Finding the pressure at which BaSrHf2O6 (Imm2) has a desired maximum zone-centre phonon frequency without LO shift

Using the unnamed code with PBEsol, we searched for the pressure that brought the maximum zone-centre phonon frequency without LO shift of BaSrHf2O6 (Imm2) to 861.17 cm⁻¹, within a tolerance of 5.00 cm⁻¹. Only the settings 0, 5, 10 and 20 GPa were available for the calculations.

A first calculation was performed at 20 GPa and yielded 904.95 cm⁻¹. With the first result too high at an end of the available range, all remaining candidates lay on a single side. 10 GPa was tried next and gave 858.72 cm⁻¹.

The result was accordingly accepted as matching the target of 861.17 cm⁻¹, and the search was stopped. Exactly 861.17 cm⁻¹ would be reached at about 10.53 GPa, as estimated by interpolation between the runs.